Our task is to find the strain along [100] under uniaxial stress for which the uniaxial stress of HfTi5N6 (C2/m) comes to 3.516 GPa, allowing a deviation of 0.700 GPa. The calculations are done with PBEsol in VASP 6.6.1. Runs were not possible at arbitrary settings. We could use -1.6, -0.8, +0.8 and +1.6 % and no others.

We begin at -0.8 % and obtain -3.744 GPa.

The result so far is too low. Since more stretching needs more tensile stress, the next setting should lie on the side that corrects this, so we ran +0.8 %, which gave 3.617 GPa.

This meets the target within the tolerance, and the search stops here. All together, two runs were made.